# Finding the right biaxial strain in the (010) plane for a chosen density of states near the Fermi level in Mn5FeSn2 (Amm2)

The aim is to find the biaxial strain in the (010) plane that gives Mn5FeSn2 (Amm2) a density of states near the Fermi level of 1.036 states/eV per atom, within 0.010 states/eV per atom. This is worked out with a series of calculations using LDA in CP2K. For the geometry, an earlier relaxation with PBE was used. Results can be obtained for -2.4, -1.2, 0, +1.2 and +2.4 % and nothing in between.

The search opens at +1.2 %, with a result of 1.173 states/eV per atom. That is too high, and a single run does not show which way to go, so the next run is at +2.4 %. It gives 1.243 states/eV per atom.

The last two runs, joined by a straight line, reach the target at roughly −1.1 %. So the next run is at −1.2 %, the nearest setting available, giving 1.038 states/eV per atom. With this result inside the tolerance, the search is complete after three runs.